## Adjusting the biaxial strain in the (11-20) plane to set the volume per atom of YScInN3 (P3m1)

Let us ask at what biaxial strain in the (11-20) plane the volume per atom of YScInN3 (P3m1) equals 12.33 Å³, allowing a tolerance of 0.02 Å³. The answer comes from calculations with PBEsol, made in GPAW. Only a discrete set of settings can be examined here, namely -2.4, -1.6, -0.8 and 0 %.

Starting at 0 %, we find 12.60 Å³. The value so far is too high. Since stretching a crystal usually gives it more volume, the next setting lies on the side that corrects this, and it is -0.8 %. It gives 12.46 Å³. By a linear estimate from the two latest runs the target lies at about -1.54 %, so the next run is made at -1.6 %, the nearest setting available. It gives 12.32 Å³. This lies within the tolerance of the target, so the search ends after three runs.